Which of 8 crystals of four elements has an effective electron mass of 0.32 mₑ, within 0.01 mₑ? Candidates are run in turn with PBEsol in GPAW 26.7.0. Table of minimum direct gaps for all candidates, taken from earlier calculations:

```
candidate   structure  minimum direct gap (eV)
HfTiGe2O6       Fm-3m                     1.69
Zn3Cd3SeS5         Cm                     1.23
Si2GeSnO8        Imm2                     2.58
ScAl2GaO6          R3                     4.63
CsKZnSe2        P-4m2                     1.08
Mg2CdHgTe4         Cm                     1.01
AlAuSeS            Cc                     1.67
Ca2ScVO6         I4/m                     1.62
```

Among crystals of four elements, a larger minimum direct gap has mostly gone with a larger effective electron mass in earlier results, and the search uses this to choose the next candidate. Run 1: HfTiGe2O6, 0.27 mₑ. This is too low, so a crystal with a larger minimum direct gap is next: Si2GeSnO8, with 2.58 eV. It gives 0.30 mₑ. Too low. Moving to a larger minimum direct gap, ScAl2GaO6 (4.63 eV) is calculated and yields 0.44 mₑ. Search closed without a match. From the results so far and the rule guiding the search, the wanted crystal should have a minimum direct gap between 2.58 eV and 4.63 eV, yet none of the untried candidates falls in that range. The closest result was that of Si2GeSnO8, at 0.30 mₑ.